This search covers 12 crystals that contain lithium. The target is a maximum zone-centre phonon frequency without LO shift of 982 cm⁻¹, within 30 cm⁻¹. AM05 calculations in SIESTA 5.4.2 are run for one candidate at a time.

Earlier calculations give the mean nearest-neighbour distance for every candidate. The following table lists them.

| candidate | structure | mean nearest-neighbour distance (Å) |
|---|---|---|
| LiZnP | half-Heusler | 2.4691 |
| CsLiWO4 | F-43m | 2.0415 |
| LiLaCdSb2 | Pmmm | 2.9998 |
| Li2Se3C | P6_3/mcm | 2.1802 |
| LiTa2O5 | Cmcm | 1.8753 |
| Li2HgBi | F-43m | 3.0554 |
| Li3LaBiP | P3m1 | 2.7275 |
| LiMg | CsCl type | 2.9632 |
| LiGa2Pd | Heusler | 2.6418 |
| Li2SiN2 | I4/mmm | 1.8078 |
| Na3Li2Cl5 | C2/m | 2.6824 |
| NaLiSc2Te4 | P4/mmm | 2.9039 |

Earlier results for crystals that contain lithium show that those with a larger mean nearest-neighbour distance mostly have a lower maximum zone-centre phonon frequency without LO shift. This trend guides the choice of candidates.

The first candidate is LiZnP. Its maximum zone-centre phonon frequency without LO shift comes out as 389 cm⁻¹.

Too low, so we move to a smaller mean nearest-neighbour distance. The candidate is Li2SiN2, at 1.8078 Å. The calculation yields 1230 cm⁻¹.

From a linear estimate through the last two points, the target lies at a mean nearest-neighbour distance of about 2.0028 Å. CsLiWO4, at 2.0415 Å, comes closest and returns 990 cm⁻¹.

This is the crystal that was looked for. No further candidates need to be checked.